Calculations with PBEsol in the unnamed code are used to identify which of 9 zinc-doped crystals reaches a substitution energy of 0.726 eV, within 0.070 eV, by taking the candidates one at a time. The table below lists, for each candidate, the distance to the site's neighbours obtained in earlier calculations.

```
candidate    crystal structure                                                             defect  mean distance to neighbours (Å)
GaInSe2                      –                                  Zn-doped, sheet, cell of 32 atoms                            2.481
Ti                         hcp                                         Zn-doped, cell of 36 atoms                            2.840
Fe4CoNi2Pt              P4/mmm                                         Zn-doped, cell of 32 atoms                            2.606
GaAlP2                   I-42d                                         Zn-doped, cell of 32 atoms                            2.347
NiCuS2                    P3m1                                         Zn-doped, cell of 36 atoms                            2.348
Al2GaInN4                P-42m  Zn-doped, +1% biaxial strain in the (001) plane, cell of 32 atoms                            2.043
CuRh2Si                Heusler                                         Zn-doped, cell of 32 atoms                            2.519
GaIn4Sb3As2                 Cm                                         Zn-doped, cell of 30 atoms                            2.573
KInTe2                  I4/mcm                                         Zn-doped, cell of 32 atoms                            2.692
```

For zinc-doped crystals, earlier results suggest that the distance to the site's neighbours and the substitution energy tend to move in opposite directions: a larger distance to the site's neighbours mostly comes with a lower substitution energy. This guides the choice of candidates.

For the first candidate, Zn-doped Al2GaInN4, the substitution energy is found to be 2.419 eV.

Since the value lies above the target, we turn to a crystal with a larger distance to the site's neighbours, namely Zn-doped GaInSe2 with 2.481 Å, and obtain 0.708 eV.

This is within the tolerance around the target of 0.726 eV, so the crystal sought has been found.